Using GPAW 26.7.0 with PBEsol, the mean nearest-neighbour distance is calculated for one candidate at a time, to find which of 9 crystals of space group Pm-3m has a value of 3.16 Å, within 0.04 Å. Before the search starts, the mean atomic mass of each candidate is known. The values are given below.

```
candidate  mean atomic mass (u)
LaB6                      29.11
AlNi3C                    43.01
BaCa3O                    54.71
Ti3NbN4                   36.57
Te                       127.60
Sr3BiP                   100.56
Y4Bi3As                  132.19
HfRh3B                    99.61
HfTi3N4                   47.26
```

Among crystals of space group Pm-3m, a higher mean atomic mass has mostly been found together with a larger mean nearest-neighbour distance in earlier results, so this helped decide which candidate to try next.

Starting with HfTi3N4, the mean nearest-neighbour distance comes out as 2.15 Å. Since the result is below the target, a crystal with a higher mean atomic mass is chosen next. This is Te, whose mean atomic mass is 127.60 u, and it gives 3.14 Å. The result is within the tolerance, which means this crystal is the answer, found after two runs.